Which of 9 crystals of four elements has a minimum optical phonon frequency of 75.8 cm⁻¹, within 3.0 cm⁻¹? The minimum optical phonon frequency is calculated with PET-OMat-S in UPET, one candidate at a time. The table lists the bulk modulus of each candidate from earlier calculations.

| candidate | structure | bulk modulus (GPa) |
|---|---|---|
| BaCaMg4Bi4 | P2/m | 32.41 |
| Zn5Hg2Te6S | R3m | 40.01 |
| Al4Ni2AgRu | R-3m | 148.09 |
| Ti3V3C2N4 | C2/m | 258.05 |
| SrTiNi2P2 | R3m | 94.39 |
| Fe2CoPdB4 | Pm | 249.16 |
| NiCu2Ir2Ru3 | C222 | 241.24 |
| MgGeSeS | R3m | 54.68 |
| Zn3TeSeS | Imm2 | 54.12 |

We rely on a trend seen in crystals of four elements. There, the minimum optical phonon frequency is mostly higher when the bulk modulus is higher. The trend applies only to crystals of four elements.

1. We start with Zn3TeSeS, which gives 54.0 cm⁻¹.
2. The result is below the target, so we pick a crystal with a higher bulk modulus. This is Al4Ni2AgRu, with 148.09 GPa. It yields 82.0 cm⁻¹.
3. Too high. Next comes SrTiNi2P2, whose bulk modulus is lower at 94.39 GPa. Its result is 73.8 cm⁻¹.

The search ends with SrTiNi2P2, at 73.8 cm⁻¹, after three runs.